This exercise finds the biaxial strain in the (001) plane giving MnFe2Ni7Pd2 (Pmm2) a maximum atomic spin moment of 3.37 μB, within 0.01 μB. All runs are vdW-DF calculations in SIESTA. The geometries used here come from earlier relaxations with PBEsol. The calculations can be set up for the following settings and no others: -3, -1.5, 0, +1.5 and +3 %.

The search begins at 0 %, with a result of 3.45 μB.

This is too high, and one run does not show which way to go. A second run at −3 % gives 3.37 μB. The result lies within the tolerance, and the target of 3.37 μB is met after two runs.